This section asks one question. What pressure gives NbC (rock salt) a Fermi velocity of 8.31 ×10⁵ m/s, within 0.01 ×10⁵ m/s? Runs with PBEsol in VASP 6.6.1 settle it. We can compute results at 0, 2.5, 5 and 7.5 GPa, and at no other setting.

The search begins at 7.5 GPa, with a result of 8.36 ×10⁵ m/s. The search started from an extreme setting. That run gave a value that was too high. All remaining settings therefore lie on one side. The next choice was 5 GPa, which gave 8.31 ×10⁵ m/s. The result lies within the tolerance. No further runs are needed.